I wanted to find which of 14 crystals of space group R-3m has a mean nearest-neighbour distance of 1.70 Å, within 0.05 Å, calculating the mean nearest-neighbour distance for one candidate at a time with PBE+D3 in VASP. I list the candidates with their mean atomic mass, which was available before the search.

| candidate | mean atomic mass (u) |
|---|---|
| NaInSe2 | 73.94 |
| AgBiS2 | 95.24 |
| LiSbTe2 | 95.97 |
| LiSbSe2 | 71.66 |
| ZnSiN2 | 30.37 |
| Bi2Te2Se | 150.43 |
| CdCl2 | 61.10 |
| Ca4Li2ZnCd | 44.00 |
| ZnGeN2 | 41.51 |
| Bi2Te3 | 160.15 |
| As2Se3 | 77.35 |
| B | 10.81 |
| CdBr2 | 90.74 |
| LiSbS2 | 48.21 |

For crystals of space group R-3m, earlier results show that a higher mean atomic mass mostly goes with a larger mean nearest-neighbour distance, and I choose the next candidate on that basis.

Starting candidate: ZnSiN2, result 1.99 Å. To bring the value down, I picked B, with a lower mean atomic mass (10.81 u), and got 1.72 Å. This crystal is the one I was looking for.